# Candidate search by bulk modulus across crystals that contain gallium

Using UPET with PET-OMAD-S, 11 crystals that contain gallium are screened one at a time for a bulk modulus of 46.16 GPa, within 4.00 GPa. Below are the candidates with their formation energy, obtained in earlier calculations.

| candidate | formation energy (eV/atom) |
|---|---|
| Hf4ZnAlGa5Ag (P-1) | -0.40 |
| Ga4InAs2N3 (R3m) | -0.13 |
| GaInPt (half-Heusler) | -0.47 |
| Al6Ga4In2As3P9 (P1) | -0.41 |
| Al2Ga6Sb2AsP5 (Pm) | -0.31 |
| AlGaBN3 (P3m1) | -0.84 |
| Al3Ga3AsN5 (Cm) | -0.72 |
| Ga3InBi2SbP (Cm) | -0.03 |
| GaSb (R-3m) | -0.05 |
| BaSrAlGa3 (P3m1) | -0.42 |
| Al2Ga2InAs5 (Cm) | -0.33 |

Within crystals that contain gallium, the formation energy and the bulk modulus have tended to move in opposite directions: those with a higher formation energy mostly have a lower bulk modulus. This informs the choice.

1. Hf4ZnAlGa5Ag was calculated first and gives 119.16 GPa.
2. Too high. Moving to a higher formation energy, the next candidate is Ga3InBi2SbP (-0.03 eV/atom), which gives 46.96 GPa.

Target of 46.16 GPa met. This crystal is the one the search was after.